Calculations with CHGNet 0.3.0 in the chgnet package locate the biaxial strain in the (001) plane at which the volume per atom of Fe5Co4Pd (P4/mmm) comes to 11.846 Å³, accepting a deviation of 0.010 Å³. We compute this quantity only at -2, -1, 0, +1 and +2 %.

A first calculation at +2 % gives 11.906 Å³. So far the value is too high. The known trend that stretching a crystal usually gives it more volume points toward 0 %, and the run there produces 11.790 Å³.

The straight line through the two most recent points crosses the target at roughly +1.0 %. Running at +1 %, as close as the settings allow, gives 11.851 Å³. This run satisfies the tolerance and completes the search.